Question: which of 13 crystals of space group P4mm has a density of 4.52 g/cm³, within 0.20 g/cm³? The density is calculated with rev-vdW-DF2 in VASP, one candidate at a time. The mean atomic mass of each candidate is already known:

```
candidate,mean atomic mass (u)
CdGeO2,54
MgCuSe2,61
CoRuSb2O6,50
Cd3SnTe2Se2,109
MgCdSe2,74
Hg3SnTeSe3,136
CuSn2SbBr8,88
GeSnO2,56
ZnCuSnO3,49
MoBiN3,69
ZnCu3S4,48
Mg2CdPbO4,54
MgTiO3,24
```

For crystals of space group P4mm, a higher mean atomic mass has mostly gone with a higher density in earlier results, and the choice follows this. The search starts with Cd3SnTe2Se2, which gives 6.77 g/cm³. The result is above the target. A lower mean atomic mass is needed, so MgCdSe2 (74 u) comes next and gives 4.22 g/cm³. Too low, so next a crystal with a higher mean atomic mass: CuSn2SbBr8, at 88 u. It gives 4.59 g/cm³. This is the crystal sought, and the search stops here after three runs.